Target: a volume per atom of 35.120 Å³ for Cd3Hg2Te3Se2 (R3m), within 0.050 Å³. Setting: biaxial strain in the (001) plane. Method: MACE-MPA-0 in MACE 0.3.16. Calculations are available only at -0.8, 0, +0.8 and +1.6 %.

Run one uses +0.8 % and gives 34.768 Å³. The value so far is too low. Since stretching a crystal usually gives it more volume, the next run uses +1.6 %. It gives 35.120 Å³. It matches the target of 35.120 Å³ within the tolerance. No further runs are needed.